## Which pressure brings Al4GaBN6 (Cm) to the set mean nearest-neighbour distance

Target: a mean nearest-neighbour distance of 1.773 Å for Al4GaBN6 (Cm), within 0.001 Å, to be reached by adjusting the pressure. Runs use PET-OMat-S in UPET. Calculations are available at 0, 3, 6 and 9 GPa and at no other settings.

The first run, at 6 GPa, gives 1.780 Å.

Next run: 9 GPa, chosen because the value is too high and pressure usually brings the atoms closer together. It gives 1.773 Å.

Close enough to 1.773 Å, and the search stops here.